A crystal with a maximum zone-centre phonon frequency without LO shift of 240.7 cm⁻¹, within 20.0 cm⁻¹, is sought among 14 crystals of three elements. One candidate at a time is calculated with PET-OMat-S in UPET. Earlier calculations provide the bulk modulus for every candidate. The following table collects these values.

| candidate | bulk modulus (GPa) |
|---|---|
| MnFeTe2 (P-3m1) | 54.17 |
| NbVO4 (P-42_1m) | 193.75 |
| HfMoC (P3m1) | 197.82 |
| TiWSi2 (Pmc2_1) | 187.66 |
| GaAlN2 (R3m) | 179.85 |
| NiRuSi2 (Pmn2_1) | 190.20 |
| TiTaSi2 (Immm) | 157.67 |
| La2PN (P4/mmm) | 93.69 |
| Y5GaN6 (P-6m2) | 126.60 |
| GaIn5Pt3 (I-4m2) | 88.64 |
| GaCd4Ni5 (P4/m) | 113.41 |
| LuTlSe2 (R-3m) | 41.09 |
| Ta3W2C5 (R-3m) | 331.41 |
| Hf3MoSi4 (Pm) | 160.43 |

Earlier results are available for crystals of three elements. They show that the maximum zone-centre phonon frequency without LO shift mostly rises with the bulk modulus, so a higher bulk modulus points to a higher maximum zone-centre phonon frequency without LO shift. This guides the selection.

Starting with HfMoC, the result is 615.4 cm⁻¹.

The value lies above the target. The next choice is GaIn5Pt3, with a lower bulk modulus of 88.64 GPa. It gives 157.8 cm⁻¹.

A linear estimate from the last two results places the target near a bulk modulus of 108.42 GPa. The closest remaining candidate is GaCd4Ni5, at 113.41 GPa, which gives 232.1 cm⁻¹.

This crystal meets the target within the tolerance. The search is complete.